### Finding a crystal with the right mean nearest-neighbour distance among crystals that contain silicon

Here there are 8 crystals that contain silicon, and the goal is the one whose mean nearest-neighbour distance comes to 2.40 Å, within 0.02 Å. Each candidate is calculated separately with PBEsol, using Quantum ESPRESSO.

We already know the mean atomic mass of all the candidates:

\begin{tabular}{lr}
\hline
candidate & mean atomic mass (u) \\
\hline
VSiC2 (P6\_3mc) & 25.8 \\
MgCu2SiSe3S (Cm) & 56.1 \\
YRhRu2Si2 (Cmmm) & 75.0 \\
HfSi3PbO9 (P-6c2) & 43.9 \\
HfSi3Se8 (C2/m) & 74.5 \\
NiSiC (half-Heusler) & 32.9 \\
Ti2SiGe3 (P3m1) & 57.0 \\
CdSiP2 (R3m) & 50.6 \\
\hline
\end{tabular}

Among earlier results for crystals that contain silicon, those with a higher mean atomic mass mostly have a larger mean nearest-neighbour distance, so that is what guides the choice here.

The first candidate is HfSi3PbO9, with a mean nearest-neighbour distance of 1.73 Å. We're below the target, so we pick YRhRu2Si2, whose mean atomic mass of 75.0 u is higher. That gives 2.52 Å. Following a straight line through the last two results lands at a mean atomic mass near 70.3 u. HfSi3Se8, at 74.5 u, is the nearest remaining match, and it gives 2.45 Å. The value lies above the target. A crystal with a lower mean atomic mass should help, so Ti2SiGe3 (57.0 u) is next, giving 2.27 Å. So here is where the search ends up. Going by the results so far and the rule we used to steer it, the crystal we want should have its mean atomic mass somewhere between 57.0 u and 74.5 u, but none of the untried candidates falls in that window. After four runs, the closest we got was the value of HfSi3Se8, at 2.45 Å.